**Selecting from crystals of three elements by density**

One candidate at a time, the density of 9 crystals of three elements is calculated with r2SCAN+D3(BJ) in GPAW 26.7.0 until one lies within 0.100 g/cm³ of 9.383 g/cm³. For every candidate, the known mean atomic mass is given in the following table.

<table>
<tr><th>candidate</th><th>structure</th><th>mean atomic mass (u)</th></tr>
<tr><td>GeTeSe</td><td>P3m1</td><td>93.07</td></tr>
<tr><td>HfSeS</td><td>C2/m</td><td>96.51</td></tr>
<tr><td>ReTeS</td><td>R3m</td><td>115.29</td></tr>
<tr><td>Zr3SnS8</td><td>P-3m1</td><td>54.07</td></tr>
<tr><td>ScHO2</td><td>P6_3/mmc</td><td>19.49</td></tr>
<tr><td>TiSeS</td><td>R3m</td><td>52.97</td></tr>
<tr><td>CdSiN2</td><td>P-6m2</td><td>42.13</td></tr>
<tr><td>MgZnTe2</td><td>P3m1</td><td>86.22</td></tr>
<tr><td>MoSeS</td><td>P-3m1</td><td>68.99</td></tr>
</table>

The choice draws on earlier results for crystals of three elements: those with a higher mean atomic mass mostly show a higher density.

1. First in line is ScHO2, whose density is 3.258 g/cm³.
2. Too low. Next comes ReTeS, whose mean atomic mass is higher, at 115.29 u, and its result is 9.351 g/cm³.

Its value matches the target of 9.383 g/cm³ within the tolerance, so the search ends here.